Calculations with BLYP in GPAW 26.7.0, made for one candidate at a time, are to find which of 8 crystals that contain oxygen has a density of 5.762 g/cm³, within 0.100 g/cm³. The candidates and their known mean atomic masses are as follows.

| candidate | structure | mean atomic mass (u) |
|---|---|---|
| AlO | CsCl type | 21 |
| CaO | rock salt | 28 |
| CuO | P4/mmm | 40 |
| Ag2O | Pn-3m | 77 |
| Cu2O | Pn-3m | 48 |
| CoO | WC type | 37 |
| BaTiO3 | P4mm | 47 |
| CdO | rock salt | 64 |

The choice of candidates rests on earlier results for crystals that contain oxygen: in these, a higher mean atomic mass usually comes with a higher density.

First, BaTiO3 is calculated. Its density comes out as 5.401 g/cm³. Since the value is too low, CdO is chosen next for its higher mean atomic mass of 64 u. It yields 7.551 g/cm³. The last two results, joined by a straight line, point to a mean atomic mass of about 50 u. The next candidate is Cu2O, whose mean atomic mass of 48 u comes closest, and it gives 5.719 g/cm³. With this result the search is complete after three runs, and this crystal is the one sought.